Target: a density of 6.33 g/cm³ for Mn (diamond), within 0.01 g/cm³, to be reached by adjusting the pressure. Runs use PBEsol in the unnamed code. We can run at -2, -1, 0, 0.3, 0.7, 1.5, 3, 5, 7.5 and 10 GPa, nothing in between.

Starting at 0 GPa: 6.27 g/cm³.

Current result too low, and pressure raises the density, so the search moves to 3 GPa. Result: 6.38 g/cm³.

A linear estimate from the last two runs points to about 1.64 GPa. The closest available setting, 1.5 GPa, gives 6.33 g/cm³.

Target reached within the tolerance after three runs, so no further runs are needed.

All runs above, in order of execution:

| pressure (GPa) | density (g/cm³) |
|---|---|
| 0 | 6.27 |
| 3 | 6.38 |
| 1.5 | 6.33 |